Selecting a crystal by its minimum direct gap from among crystals that contain sulfur

The task is to find, among 10 crystals that contain sulfur, a crystal with a minimum direct gap of 3.27 eV, within 0.09 eV. Candidates are calculated one after another with PBE0@PBE in GPAW. The calculations use structures that had previously been relaxed with PBEsol.

The following table gives the known mean atomic mass of every candidate.

```
candidate	structure	mean atomic mass (u)
MgCdS2	P3m1	50
Zn3HgS4	Pm	66
Cd4TeS3	Cm	84
BaSeS3	P2_1/m	62
Mg3Hg3Se2S4	Cm	80
Mg2SeS	R3m	40
B2CS	R3m	16
Na4Mg2SeS3	Fmm2	32
AgBiSCl2	Cmcm	84
K2S3	Cmc2_1	35
```

Since earlier results for crystals that contain sulfur show that a higher mean atomic mass mostly comes with a smaller minimum direct gap, the candidates are chosen with this in mind. The first candidate is Mg3Hg3Se2S4, and its minimum direct gap comes out as 2.11 eV. Since the value lies below the target, MgCdS2 follows, with its lower mean atomic mass of 50 u. It yields 3.69 eV. A linear estimate from the last two results suggests a mean atomic mass of about 58 u. The closest remaining candidate is BaSeS3, at 62 u, which yields 2.54 eV. The rule guiding the search and the values computed so far both point to a mean atomic mass from 50 u to 62 u. Every candidate not yet tried lies outside this interval. The search therefore ends after three runs, with MgCdS2 closest at 3.69 eV.